Objective: one of 11 crystals of three elements with a Debye temperature of 733.80 K, to within 10.00 K. Method: PET-OMat-S in UPET, one candidate per run. From earlier calculations, the candidates have the following mean nearest-neighbour distances:

```
candidate	mean nearest-neighbour distance (Å)
In2AsP (P3m1)	2.610
BPO4 (I-4)	1.485
Ta3NbO8 (P2/m)	2.018
ZnCdP4 (F222)	2.323
Ga2InAs3 (Imm2)	2.519
Pb2SeS (R-3m)	3.037
GaCu6Sb (Pmm2)	2.600
Mo6As5P (P-62m)	2.516
YNiIr (Imma)	2.720
Al2InBi3 (P3m1)	2.819
Pb4TeS3 (Pm-3m)	3.086
```

Previous results for crystals of three elements establish a tendency for the Debye temperature to be lower where the mean nearest-neighbour distance is larger. The search makes use of this. The first candidate, Pb4TeS3, gives a Debye temperature of 193.28 K. The value falls short of the target. BPO4, whose mean nearest-neighbour distance is smaller at 1.485 Å, is calculated next. It gives 738.99 K. This is the crystal that was sought, and the search ends.